At which biaxial strain in the (010) plane does the density of LiFePd2O4 (C2/m) reach 6.35 g/cm³, within 0.01 g/cm³? We answer this with calculations using PBE in VASP. The available settings are 0, +1, +2 and +3 %, and runs can only be done at these values.

At +2 %, the first calculation gives 6.44 g/cm³. The current result is too high. We can use what we know, namely that stretching a crystal usually lowers its density, to pick +3 % as the next setting. It gives 6.35 g/cm³. Good, that lies within the tolerance of the target value. The search ends here.